Target in-plane stress of InAs (wurtzite) and the corresponding biaxial strain in the (0001) plane

An in-plane stress of 1.64 GPa, within 0.20 GPa, was sought for InAs (wurtzite) by varying the biaxial strain in the (0001) plane. All runs were performed with PBEsol in Quantum ESPRESSO 7.5. The settings available for the runs are limited to -2, -1, +1 and +2 %.

The calculation at -1 %, the first of the series, gave -1.22 GPa.

Because more stretching needs more tensile stress, a value that is too low indicates on which side the next setting should lie. Accordingly, +2 % was tried, with a result of 2.16 GPa.

The results at -1 % and +2 % bracket the target. At +1 %, between them, 1.14 GPa was obtained.

The search ended without a suitable setting. The target of 1.64 GPa lies between the results for the neighbouring settings +1 % and +2 %, but neither is within the tolerance. The closer of the two is +1 %, with 1.14 GPa, and a straight line between the two results reaches the target at about +1.5 %.